The biaxial strain in the (100) plane at which LiAg7O4 (C2/m) reaches a target band gap

Runs with PBE0@PBE in GPAW 26.7.0 are used to find the biaxial strain in the (100) plane at which LiAg7O4 (C2/m) has a band gap of 1.86 eV, to within 0.02 eV. The geometries were taken from an earlier relaxation with PBEsol. Calculations are available only at the following settings: -1.5, 0, +1.5 and +3 %.

Starting at 0 %, the result is 2.16 eV. This is too high, and one run does not show which way to move, so a second run is made at +1.5 %. It gives 2.02 eV. On a straight line through the two latest runs, the target falls at about +3.2 %. At +3 %, the nearest setting, the value is 1.86 eV. The result agrees with the target of 1.86 eV within the tolerance, so the search stops here.